Question: what strain along [100] under uniaxial stress gives HfTiSi2 (Pmc2_1) a mean nearest-neighbour distance of 2.5040 Å, within 0.0020 Å? Runs at several settings with PBEsol in GPAW answer it. The available settings are -2.4, -1.2, 0, +1.2 and +2.4 %. Runs at other values are not possible.

The first run, at 0 %, gives 2.5212 Å.
The value so far is too high. Since stretching a crystal usually moves its atoms apart, the next setting should lie on the side that corrects this, so the next run uses -1.2 %. It gives 2.5125 Å.
From the last two results, a straight line meets the target at roughly -2.4 %. The run at -2.4 %, the closest available, gives 2.5043 Å.
This is within the tolerance, so the search stops here.